**Target maximum zone-centre phonon frequency without LO shift in crystals that contain copper**

Target: a maximum zone-centre phonon frequency without LO shift of 250 cm⁻¹, within 9 cm⁻¹. Candidates: 8 crystals that contain copper. Method: r2SCAN in the unnamed plane-wave code, one candidate at a time. Known mean atomic mass of each candidate:

```
candidate      structure  mean atomic mass (u)
CdCu2SiSe2S2        Fmm2                 61.21
Cu2Rh          CdI2 type                 76.67
Cu3Pt         Cu3Au type                 96.43
HfZnCu2S4          I-42m                 62.40
NiCu2Pt           I4/mmm                 95.22
NiCuO2              R-3m                 38.56
Al5CuRuW          P4/mmm                 60.42
ZnCu2GeS4            I-4                 49.17
```

Among crystals that contain copper, a higher mean atomic mass mostly goes with a lower maximum zone-centre phonon frequency without LO shift. Earlier results show this, and the search uses it. The search begins with Al5CuRuW, which gives 395 cm⁻¹. Above the target, so we move to a higher mean atomic mass. NiCu2Pt has 95.22 u and gives 248 cm⁻¹. This is the crystal the search looked for.